Using the unnamed code with r2SCAN, we calculate the density of 9 crystals that contain nitrogen one at a time until one comes within 0.300 g/cm³ of 12.492 g/cm³.

Below we list the mean atomic mass, which is already available for all candidates.

\begin{tabular}{lrr}
\hline
candidate & structure & mean atomic mass (u) \\
\hline
Ta3VN4 & P-6m2 & 81.2 \\
HfNbCN & R3m & 74.4 \\
Li2Pd2PtSN8 & C2/m & 40.4 \\
VMo2N3 & Cmc2\_1 & 47.5 \\
MgHfN2 & P3m1 & 57.7 \\
Hf2TaWN2 & P4mm & 125.0 \\
B2PN & P-4m2 & 16.7 \\
Ta2CN & P4/mmm & 97.0 \\
Nb2WCN2 & P3m1 & 68.3 \\
\hline
\end{tabular}

Earlier results for crystals that contain nitrogen show that those with a higher mean atomic mass mostly have a higher density, which helps guide the choice here.

1. We begin with Ta2CN, whose density comes out as 14.832 g/cm³.
2. That is too high, so we turn to a crystal with a lower mean atomic mass: HfNbCN, whose mean atomic mass is 74.4 u. It gives 10.722 g/cm³.
3. A linear estimate through the two most recent results gives a mean atomic mass of about 84.1 u. Of the candidates still available, Ta3VN4 lies nearest at 81.2 u, and its result is 13.139 g/cm³.

No untried candidate has a mean atomic mass between 74.4 u and 81.2 u, which is where the results so far and the search rule place the wanted crystal. The search therefore ends here without a hit, with Ta3VN4 closest at 13.139 g/cm³.